The task is to find a crystal among 12 films that contain aluminium whose electron affinity is 4.19 eV. A deviation of 0.06 eV is allowed. We calculate one candidate after another with AM05 in SIESTA. Structure relaxation was done separately, with PBE. The table below lists the band gap of each candidate from earlier calculations.

```
candidate         crystal structure    film  band gap (eV)
Al3AsP2(11-20)                 P3m1   3.9 Å           2.17
Al2In3P5(11-20)                 R3m   4.1 Å           2.08
Al5As3P2(11-20)                 R3m   8.0 Å           1.21
GaAl3N4(010)                     Cm   7.9 Å           2.46
Al2GaP3(11-20)                 P3m1   5.8 Å           0.40
AlInAs2(11-20)                  R3m   4.2 Å           1.86
Al2GaAs2P(010)                 Imm2  12.0 Å           1.13
NaAlO2(010)                  Pna2_1  10.6 Å           3.08
Sc2AlIn2N5(010)                Imm2   6.8 Å           1.21
AlAuO2(11-20)              P6_3/mmc   4.4 Å           0.95
Al2Ga3Sb5(11-20)                R3m   8.8 Å           0.79
Al5GaAs6(10-10)                P31m  18.2 Å           1.35
```

The choice is guided by earlier results for films that contain aluminium. In those, the band gap and the electron affinity mostly move in opposite directions. A larger band gap therefore points to a smaller electron affinity. The first candidate is Al2GaAs2P(010). Its electron affinity comes out as 4.01 eV. We are below the target. Next is AlAuO2(11-20), with a smaller band gap of 0.95 eV. Its result is 4.16 eV. The result is close enough to the target. This crystal is the answer.